The task is to find the biaxial strain in the (11-20) plane that brings the minimum direct gap of ScInO3 (P3m1) to 4.201 eV, within 0.010 eV. Each run is a GLLB-SC calculation in GPAW 26.7.0. The geometries come from an earlier relaxation with r2SCAN. Only the settings -2.4, -1.2, 0, +1.2 and +2.4 % are open to us.

The search starts at 0 %, which gives 4.293 eV. The value lies above the target. One point does not fix the direction. So we try +1.2 % next, which gives 4.194 eV.

That result is close enough to the target of 4.201 eV. The search stops here. Exactly 4.201 eV would correspond to about +1.12 %, interpolated between the runs.